Among 10 crystals of space group I-42d, find one with a band gap of 1.13 eV (tolerance 0.09 eV). Calculations: PBE+D3(BJ) in Quantum ESPRESSO 7.5, one candidate per run. Geometries come from an earlier relaxation with PBEsol. For all candidates the mean atomic mass is known already:

```
candidate  mean atomic mass (u)
GaInSb2                   107.0
ZnSiAs2                    60.8
Ge2SiN4                    32.8
AlCuTe2                    86.4
MgCdSe2                    73.7
MgCdS2                     50.2
ZnGeAs2                    72.0
MgCdTe2                    98.0
ZnSnAs2                    83.5
AlCuSe2                    62.1
```

The choice uses a trend from earlier results for crystals of space group I-42d: where the mean atomic mass is higher, the band gap is mostly smaller. AlCuSe2 goes first and gives a band gap of 0.99 eV. Too low. A lower mean atomic mass should help, so the next candidate is ZnSiAs2, with a mean atomic mass of 60.8 u. It gives 1.13 eV. So this one matches 1.13 eV, and the search ends here.